The uniaxial stress of NiSi (Pnma) depends on the strain along [010] under uniaxial stress. Runs with PBEsol in VASP are used to find where it comes to 0.5 GPa, within 0.1 GPa. Runs can only be done at -1, -0.5, +0.5 and +1 %. Nothing in between is available.

At -1 %, the first calculation yields -1.2 GPa.

So far the result is too low. It is known that more stretching needs more tensile stress. This points to +0.5 % as the next setting, and it gives 0.5 GPa.

This lies within the tolerance, and the search ends.